To find out which biaxial strain in the (0001) plane brought the mean nearest-neighbour distance of Na3BrCl2 (P-6m2) to 2.8122 Å (within 0.0060 Å), I did a series of calculations in VASP 6.6.1 with r2SCAN. The calculations could only be run at -3, -1.5, 0, +1.5 and +3 %.

Starting at +1.5 %, I got 2.8598 Å. Since stretching a crystal usually moves its atoms apart and the current value was too high, the next run went to 0 %. That run gave 2.8362 Å. A straight line through the last two runs reached the target at about -1.5 %. The nearest available setting was -1.5 %, which gave 2.8291 Å. The step was in the right direction but too small. Going further to -3 % gave 2.8015 Å. The target of 2.8122 Å could not be reached with the available settings. It sat between the results for the adjacent settings -3 % and -1.5 %, neither of which was within the tolerance. -3 % was the closer one, at 2.8015 Å, and linear interpolation suggested about -2.4 %.